Sought here is the biaxial strain in the (001) plane that gives Al4NiCu2Pt (Pmmm) a density of 7.589 g/cm³ within 0.005 g/cm³. The values come from PBE in CP2K 2026.2. Runs are possible only at -2, -1, 0, +1 and +2 %.

First run: -2 %, giving 7.598 g/cm³.
Next is 0 %, chosen because stretching a crystal usually lowers its density and the value so far is too high. It gives 7.552 g/cm³.
With the target between the values at -2 % and 0 %, the next run at -1 % gives 7.586 g/cm³.
This falls within the tolerance, so the search for 7.589 g/cm³ ends with three runs.
Exactly 7.589 g/cm³ would correspond, by interpolation, to about -1.25 %.

The table gives every run in order of execution.

| strain (%) | density (g/cm³) |
|---|---|
| -2 | 7.598 |
| 0 | 7.552 |
| -1 | 7.586 |